This part asks at which biaxial strain in the (110) plane the volume per atom of Ga2TeS2 (I4_1md) comes to 25.93 Å³, with a tolerance of 0.04 Å³. To answer this, calculations were run with PBEsol in GPAW 26.7.0. No settings other than -0.75, 0, +0.75 and +1.5 % can be used in the calculations.

Starting at 0 %, the calculated value is 25.45 Å³.

The current result is too low. From physics it is known that stretching a crystal usually gives it more volume. Following this, the next run used +1.5 % and gave 25.94 Å³. This is within the tolerance of the target, so the search ends here.